The aim of this search is a volume per atom of 9.791 Å³ within 0.040 Å³ among 8 crystals of space group R-3m that contain oxygen. The volume per atom of each candidate was calculated individually with MACE-MPA-0 in MACE 0.3.16.

I used the already known mean atomic masses of the candidates, collected in the following table.

| candidate | mean atomic mass (u) |
|---|---|
| Mg4HgO5 | 38 |
| Mg3ZnO4 | 25 |
| Mg4CdO5 | 29 |
| MgZn4O5 | 37 |
| PdGeO2 | 53 |
| Zr2Hf2GeO10 | 51 |
| Mg4ZnO5 | 24 |
| Mg6CuO7 | 23 |

To choose among the candidates, I relied on earlier results for crystals of space group R-3m that contain oxygen: in these, the volume per atom is mostly larger where the mean atomic mass is higher.

For the first candidate, Mg4HgO5, the calculation gives 10.631 Å³.

The value is above the target. Moving to a lower mean atomic mass, I calculated Mg4CdO5, whose mean atomic mass is 29 u, and found 10.415 Å³.

Because this is too high, I picked Mg6CuO7 next, with a lower mean atomic mass (23 u). The calculation yields 9.670 Å³.

From a linear estimate based on the last two results, the target corresponds to a mean atomic mass near 24 u. The closest remaining candidate is Mg4ZnO5, with 24 u. Its result is 9.751 Å³.

With this result, the crystal meets the target value 9.791 Å³, and no further candidates were needed.